### Finding a crystal with a chosen Debye temperature among crystals of space group P4/mmm

Using MACE-MPA-0 in MACE 0.3.16, we calculate the Debye temperature of 10 crystals of space group P4/mmm, one at a time, until we find one at 245.34 K within 20.00 K. The table below gives the mean nearest-neighbour distance for each candidate, taken from earlier calculations.

<table>
<tr><th>candidate</th><th>mean nearest-neighbour distance (Å)</th></tr>
<tr><td>Li2IBr</td><td>2.880</td></tr>
<tr><td>WMoTe2O12</td><td>1.916</td></tr>
<tr><td>NbCo2Ir</td><td>2.646</td></tr>
<tr><td>Mn2ReSnC</td><td>2.161</td></tr>
<tr><td>Al2PtIr</td><td>2.639</td></tr>
<tr><td>ZrTiC2</td><td>2.282</td></tr>
<tr><td>NbVC2</td><td>2.174</td></tr>
<tr><td>Sr3Zr2SnO9</td><td>2.245</td></tr>
<tr><td>Co2AgMo</td><td>2.623</td></tr>
<tr><td>NbRu</td><td>2.764</td></tr>
</table>

Earlier results for crystals of space group P4/mmm show that those with a larger mean nearest-neighbour distance mostly have a lower Debye temperature. We use this to guide the choice among the candidates.

1. First up is ZrTiC2. Its Debye temperature is 793.33 K.
2. We are too high, which points to a crystal with a larger mean nearest-neighbour distance. With 2.880 Å, Li2IBr fits, and it gives 215.30 K.
3. Drawing a straight line through the last two results, we expect the target near a mean nearest-neighbour distance of 2.849 Å. The closest remaining candidate is NbRu, at 2.764 Å, which gives 320.98 K.

So the search ends without a match. Going by the results so far and the rule that guided the search, the crystal we want should have a mean nearest-neighbour distance between 2.764 Å and 2.880 Å, but none of the untried candidates falls in that range. The closest result was that of Li2IBr, at 215.30 K.